The question was at which biaxial strain in the (0001) plane the mean nearest-neighbour distance of Ga5In2As7 (R3m) comes to 2.4763 Å, within 0.0006 Å. We answered it with GFN1-xTB calculations in tblite. The calculations are limited to -1, 0, +1 and +2 %.

The first run, at 0 %, gave 2.4814 Å.

So far the result is too high. It is known that stretching a crystal usually moves its atoms apart. The search therefore moves to -1 %. There the value is 2.4766 Å.

This lies within the tolerance of the target value. No further runs are needed.